# Zinc-doped crystals that contain palladium: looking for a suitable change in volume per atom

Among 11 zinc-doped crystals that contain palladium, the aim was to find one whose change in volume per atom is 0.580 %, give or take 0.040 %. Each candidate was calculated in turn with PBEsol, using VASP. Earlier calculations already give us the distance to the site's neighbours for every candidate, listed here:

| candidate | crystal structure | defect | mean distance to neighbours (Å) |
|---|---|---|---|
| AgAuPd2 | P2/m | Zn-doped, cell of 32 atoms | 2.787 |
| GaPd5As | P4/mmm | Zn-doped, cell of 28 atoms | 2.756 |
| Pd4Pt2Si3 | Amm2 | Zn-doped, cell of 36 atoms | 2.544 |
| AgAuPd2Sn2 | P-3m1 | Zn-doped, cell of 36 atoms | 2.951 |
| NiPdSi | P-62m | Zn-doped, cell of 27 atoms | 2.425 |
| PdPt3Si4 | Pm | Zn-doped, cell of 32 atoms | 2.656 |
| Cu4Pd | P4_2/m | Zn-doped, cell of 40 atoms | 2.603 |
| PdPtSi | C2/m | Zn-doped, cell of 24 atoms | 2.677 |
| Ni4Pd3SiGe4 | I4mm | Zn-doped, cell of 24 atoms | 2.610 |
| PdIrGe | P4/nmm | Zn-doped, cell of 24 atoms | 2.419 |
| NiPd | R-3m | Zn-doped, cell of 32 atoms | 2.655 |

I chose candidates with one trend in mind: in earlier results for zinc-doped crystals that contain palladium, those with a larger distance to the site's neighbours tend to have a smaller change in volume per atom.

1. Zn-doped Ni4Pd3SiGe4 was calculated first and gave a change in volume per atom of 0.778 %.
2. Too high, so I moved to a crystal with a larger distance to the site's neighbours, namely Zn-doped PdPt3Si4 (2.656 Å), which gave 0.062 %.
3. Being below the target, this pointed towards a smaller distance to the site's neighbours, so I took Zn-doped NiPd next, with a distance to the site's neighbours of 2.655 Å, and got 0.553 %.

This crystal fits the target, so no further candidates needed checking.